### Crystals with the cubic perovskite structure: finding a match for a target shortest interatomic distance

Goal: find, among 13 crystals with the cubic perovskite structure, a crystal with a shortest interatomic distance of 2.504 Å, within 0.040 Å. We run PBE in the unnamed code on one candidate at a time. The table below gives the mean atomic mass for all candidates, known in advance.

| candidate | mean atomic mass (u) |
|---|---|
| CaTiSe3 | 64.97 |
| SrVO3 | 37.31 |
| CaTiO3 | 27.19 |
| CsSnBr3 | 98.27 |
| PbTiO3 | 60.61 |
| TlSnCl3 | 85.89 |
| CsGeBr3 | 89.05 |
| KMgF3 | 24.08 |
| MnTlBr3 | 99.81 |
| CsPbBr3 | 115.96 |
| RbGeF3 | 43.02 |
| RbSrBr3 | 82.56 |
| TlPbF3 | 93.71 |

Looking at earlier results for crystals with the cubic perovskite structure, we see that a higher mean atomic mass usually comes with a larger shortest interatomic distance. That tells us where to look.

We begin with TlSnCl3 and get a shortest interatomic distance of 2.789 Å. The value being too high, the search turns to CaTiSe3, which has a lower mean atomic mass (64.97 u). Its calculated value is 2.495 Å. This one meets the target of 2.504 Å within the tolerance, which makes it the crystal we were after.